Goal: among 10 films that contain oxygen, find one whose ionisation energy is 6.30 eV within 0.10 eV. Calculations use PBE in GPAW 26.7.0, one crystal at a time. We already have the mean nearest-neighbour distance of every candidate from earlier calculations. The table shows them.

```
candidate,crystal structure,film,mean nearest-neighbour distance (Å)
CO2(100),P4_12_12,6.1 Å,1.291
MgO(0001),P6_3/mmc,12.7 Å,2.034
NaAuO2(100),C2/m,8.9 Å,2.144
MgZnO2(110),P4/mmm,6.4 Å,2.130
TiO2(001),Pnma,18.1 Å,1.852
CaTa2O6(100),P4_2/mnm,4.9 Å,1.923
ZrGeO4(100),I-4m2,5.8 Å,1.880
RbClO3(11-20),R3m,6.1 Å,1.799
SnSiO4(010),Cmmm,13.0 Å,1.868
Mg4CdO5(010),Immm,8.8 Å,2.143
```

For films that contain oxygen, those with a larger mean nearest-neighbour distance mostly have a lower ionisation energy. We use this to choose the next candidate.

The first candidate is MgZnO2(110). Its ionisation energy comes out as 4.58 eV. The value is below the target. We move to a smaller mean nearest-neighbour distance and try TiO2(001) (1.852 Å), which gives 6.59 eV. Fitting a straight line to the last two results points to about 1.892 Å in mean nearest-neighbour distance. Among those left, ZrGeO4(100) is nearest with 1.880 Å. Its result is 6.37 eV. This is the crystal we wanted. We stop here.